This section finds, by PBE calculations in FLEUR MaX-R8.1, the biaxial strain in the (0001) plane at which the Fermi velocity of AuPd (R-3m) comes within 0.02 ×10⁵ m/s of 4.95 ×10⁵ m/s. The calculations used structures previously relaxed with PBEsol. Calculations are available only at 0, +0.75, +1.5 and +2.25 %.

Run 1: +1.5 %, result 4.99 ×10⁵ m/s. Too high, and with a single point the direction is undetermined. A second run at +0.75 % yields 5.10 ×10⁵ m/s. The value moved away from the target. A run at +2.25 %, on the opposite side, gives 4.89 ×10⁵ m/s. No setting meets the tolerance. The neighbouring settings +1.5 % and +2.25 % bracket the target 4.95 ×10⁵ m/s, but neither result is close enough. The closest is +1.5 %, with 4.99 ×10⁵ m/s. Linear interpolation between the two results reaches the target at about +1.80 %.